Adjustment of biaxial strain in its plane to reach a set ionisation energy for MoTeSe (single layer)

The aim was to find the biaxial strain in its plane at which the ionisation energy of MoTeSe (single layer) reached 5.244 eV, within 0.008 eV. This was determined by calculations with HSE06@PBE in GPAW 26.7.0. Before these calculations, all structures had been relaxed using r2SCAN. At no setting other than 0, +1.2, +2.4 and +3.6 % was a run possible.

The search began at +1.2 %, where the calculation gave 5.194 eV. The result was too low, and by itself it could not show the direction to take. A run at +3.6 % followed and gave 5.296 eV.

A straight line through the last two runs reached the target at about +2.4 %. The nearest available setting, +2.4 %, gave 5.244 eV. This lay within the tolerance, and no further settings were tried.

All runs were recorded in the table below, in the order in which they were carried out.

| strain (%) | ionisation energy (eV) |
|---|---|
| 1.2 | 5.194 |
| 3.6 | 5.296 |
| 2.4 | 5.244 |